# Search among crystals of space group Pm-3m that contain carbon for a target Young's modulus

Among 17 crystals of space group Pm-3m that contain carbon, one with a Young's modulus of 126 GPa is sought. The tolerance is 10 GPa. Calculations use PBEsol in the unnamed code and cover one candidate per run.

The following table gives the volume per atom of the candidates. These values come from earlier calculations.

| candidate | volume per atom (Å³) |
|---|---|
| Cr4C3N | 8.3 |
| Zr4CN3 | 12.0 |
| NbV3C4 | 9.4 |
| HfV3C4 | 9.7 |
| Zr3TaC4 | 12.2 |
| Ta3WC4 | 10.8 |
| Nb4CN3 | 10.6 |
| Ti3AlC | 14.2 |
| InFe3C | 11.1 |
| Ti4CN3 | 9.4 |
| Nb4C3N | 10.9 |
| Zr4C3N | 12.5 |
| Ti3NbC4 | 10.2 |
| Zr3HfCN3 | 11.9 |
| Ti3SnC | 14.8 |
| HfTi3CN3 | 10.0 |
| HfTa3CN3 | 10.8 |

The choice of candidates relies on earlier results for crystals of space group Pm-3m that contain carbon. There, the Young's modulus mostly falls as the volume per atom rises. Those with a larger volume per atom mostly have a lower Young's modulus. The search starts with Zr4C3N. The calculated Young's modulus is 441 GPa. The value lies above the target. So the next candidate should have a larger volume per atom. Ti3SnC is chosen, at 14.8 Å³. Its result is 119 GPa. This crystal is the one sought. The search ends after two runs.